### Finding the shear strain between [001] and [110] that gives Mg3ZnO4 (Pm-3m) the wanted minimum direct gap

The task is to find the shear strain between [001] and [110] that brings the minimum direct gap of Mg3ZnO4 (Pm-3m) to 3.34 eV, within 0.01 eV, using PBEsol in the unnamed plane-wave code. Our options for the calculation are 0, +0.75, +1.5 and +2.25 %. Any answer has to be one of these.

We start at 0 % and get 3.37 eV. Look at where we started: an end of the range, and the value was already too high. Only one direction is left, so we go to +1.5 %, which gives 3.31 eV. From a linear estimate based on the last two runs, the target should be near +0.75 %, so the next run is at +0.75 %, the nearest available, giving 3.34 eV. So we are within the tolerance of the target and can stop here.

To keep track, the table below lists every run in the order we made them.

```
strain (%)  minimum direct gap (eV)
0                              3.37
1.5                            3.31
0.75                           3.34
```